Identification of a crystal with a given surface energy from among films that contain oxygen

From 12 films that contain oxygen, a crystal is to be identified whose surface energy is 1.098 J/m², within 0.040 J/m². The surface energy is obtained one candidate at a time from rigid-ion Morse calculations in LAMMPS.

The mean nearest-neighbour distance of each candidate is known from earlier calculations and is listed below.

\begin{tabular}{lrrr}
\hline
candidate & crystal structure & film & mean nearest-neighbour distance (Å) \\
\hline
GeSnO4(010) & Cmmm & 9.8 Å & 1.91 \\
TiSiO4(100) & Cmmm & 9.4 Å & 1.79 \\
Mg2ZnO3(100) & P2\_1/m & 10.2 Å & 1.99 \\
CaO(001) & rock salt & 11.9 Å & 2.39 \\
MgZnO2(110) & P4/mmm & 8.4 Å & 2.09 \\
SrCa3O4(010) & C2/m & 5.2 Å & 2.38 \\
Mg5Zn2O7(100) & C2/m & 9.4 Å & 2.05 \\
TiGeO4(100) & Pmn2\_1 & 5.8 Å & 1.75 \\
SrCa4O5(010) & C2/m & 3.4 Å & 2.30 \\
ScAlO3(11-20) & R3c & 7.6 Å & 1.83 \\
AlCuO2(11-20) & P6\_3/mmc & 7.1 Å & 1.81 \\
MgO(001) & rock salt & 8.5 Å & 2.11 \\
\hline
\end{tabular}

The choice is guided by earlier results for films that contain oxygen: where the mean nearest-neighbour distance is larger, the surface energy mostly takes a smaller value.

The search begins with TiSiO4(100). Its surface energy is calculated to be 2.024 J/m².

To lower the result, the search moves to a larger mean nearest-neighbour distance: MgO(001), with 2.11 Å, gives 1.109 J/m².

The result matches the target of 1.098 J/m² within the tolerance, so this crystal is the one looked for, found after two runs.